To find which of 12 crystals with the zinc-blende structure comes within 0.1 g/cm³ of a density of 4.1 g/cm³, I ran LAK in VASP for one candidate at a time.

For every candidate, the mean atomic mass is known in advance:

| candidate | mean atomic mass (u) |
|---|---|
| TiGe | 60.25 |
| BAs | 42.87 |
| AlAs | 50.95 |
| GeC | 42.32 |
| BN | 12.41 |
| InSb | 118.29 |
| GaN | 41.87 |
| BeSe | 43.99 |
| PdSb | 114.09 |
| BP | 20.89 |
| HgTe | 164.09 |
| AlSb | 74.37 |

For crystals with the zinc-blende structure, earlier results show a higher density mostly in those with a higher mean atomic mass. The search follows this.

For AlAs, the first candidate, the result is 3.6 g/cm³. Since the value is too low, the next choice is AlSb, whose mean atomic mass is higher at 74.37 u. The result is 4.0 g/cm³. This crystal is the one being sought, so the search ends after two runs.